### Searching sheets that contain tin for a desired electron affinity

We searched 12 sheets that contain tin for an electron affinity of 2.13 eV (within 0.10 eV). The electron affinity of each candidate was computed in turn with PBE+D3(BJ) in Quantum ESPRESSO.

Earlier calculations give the band gap for every candidate, as summarised in the following table.

| candidate | form | band gap (eV) |
|---|---|---|
| MgSn2O3 | single layer | 2.40 |
| SnSe2 | parallel, Se over Sn | 0.43 |
| GeSn3S8 | single layer | 1.17 |
| GeSn3Se8 | 2 layers | 0.28 |
| SiSn3S8 | single layer | 1.21 |
| GeSnSe4 | single layer | 0.23 |
| Sn2BrN | single layer | 0.52 |
| Na2SnH6O6 | single layer | 3.90 |
| Sn3Se2S4 | single layer | 0.93 |
| SnS2 | 5 layers | 1.34 |
| BaSnF4 | single layer | 4.16 |
| GeSnS4 | single layer | 0.98 |

In earlier results for sheets that contain tin, candidates with a larger band gap mostly had a smaller electron affinity, so we let the band gap steer the search.

1. The first candidate is GeSnS4, with an electron affinity of 5.52 eV.
2. The result exceeds the target, which points to a larger band gap. We therefore take Na2SnH6O6 (3.90 eV) and obtain 2.07 eV.

This is within the tolerance of the target value, so this crystal is the one we were looking for, found after two runs.